A search among films that contain aluminium for a given ionisation energy

This search looks among 12 films that contain aluminium for one with an ionisation energy of 5.12 eV, within 0.07 eV. Candidates are calculated one by one with vdW-DF-cx in SIESTA 5.4.2. Before these calculations, the structures had been relaxed with PBEsol. We start from known values of the band gap. Earlier calculations give them for all candidates, as listed below.

```
candidate           crystal structure    film  band gap (eV)
NbAlO4(100)                      C2/m   5.8 Å            3.6
AlInO3(11-20)                     R3c   5.2 Å            1.7
Al2Ga3SbAs4(11-20)                R3m   4.1 Å            1.7
Al4GeO8(001)                     C2/m  15.1 Å            1.9
Sc2AlN3(010)                     C2/c  13.9 Å            0.4
AlAuTe2(11-20)                    R3m   8.9 Å            1.4
AlGa4P5(11-20)                    R3m   3.8 Å            1.9
AlIn4As3P2(100)                 I-4m2   6.3 Å            0.4
Al3As2P(11-20)                   P3m1   7.9 Å            1.2
Al2AsP(11-20)                     R3m  11.8 Å            1.1
LiAlS2(11-20)                     R3m   9.4 Å            2.0
Al2GaInP4(010)                     Cm   9.8 Å            1.0
```

Earlier results for films that contain aluminium show a trend. Those with a larger band gap mostly have a higher ionisation energy. We use this to guide the choice. First, LiAlS2(11-20) is calculated. The result is 5.88 eV. This is too high, so the next candidate has a smaller band gap: AlAuTe2(11-20), with 1.4 eV. It gives 5.16 eV. The value fits the target within the tolerance. The search ends after two runs.